For TiSiO4 (F-43m) I look for the pressure that brings the lattice parameter a to 7.8339 Å within 0.0060 Å. The runs are rigid-ion Morse calculations done in LAMMPS. I can only run calculations at the following settings: 0, 2, 4 and 6 GPa.

A first calculation at 2 GPa yields 7.7859 Å.

With the value too low at this point, I use the fact that pressure usually shortens the lattice parameters. Accordingly I run 0 GPa next, which gives 7.8321 Å.

This result lies close enough to 7.8339 Å, and the search ends after two runs.